Question: at which pressure does the density of GaAlN2 (P-4m2) reach 5.02 g/cm³, within 0.02 g/cm³? Answered with PBEsol calculations in VASP. Runs are limited to 0, 4, 8, 12 and 16 GPa.

Starting at 0 GPa, the result is 4.74 g/cm³. Current value: too low. It is known that pressure raises the density. This points to 8 GPa as the next setting, and it gives 4.93 g/cm³. On a straight line through the last two runs, the target falls at about 11.8 GPa. The run at 12 GPa, closest to that, gives 5.01 g/cm³. This meets the target within the tolerance, and no further runs are needed.